For CdTe (zinc blende), runs with MACE-MPA-0 in MACE search for the strain along [001] under uniaxial stress that brings the transverse strain to 0.38 %, within 0.07 %. Runs are possible only at -1.6, -0.8, +0.8 and +1.6 %.

At +1.6 %, the first run gives −0.65 %. The value so far is too low. Since a crystal that is stretched in one direction usually shrinks across it, the next run moves to +0.8 %, which gives −0.32 %.

Following a straight line through the last two runs leads to about −0.90 %. At −0.8 %, nearest to that, the result is 0.33 %. This falls within the tolerance, so the search for 0.38 % ends with three runs.